At which pressure does the mean nearest-neighbour distance of WPI (P-6m2) reach 2.6074 Å, to within 0.0010 Å? Calculations with PBE+D3(BJ) in VASP can answer that. Here the choice is restricted: a run can be set up at 0, 2, 4 and 8 GPa, but nowhere else.

The search opens at 0 GPa, with a result of 2.6163 Å.

It is well established that pressure usually brings the atoms closer together. Given that the current value is too high, 2 GPa is the natural next choice, and it yields 2.6079 Å.

This lands close enough to the target of 2.6074 Å, and the search stops there.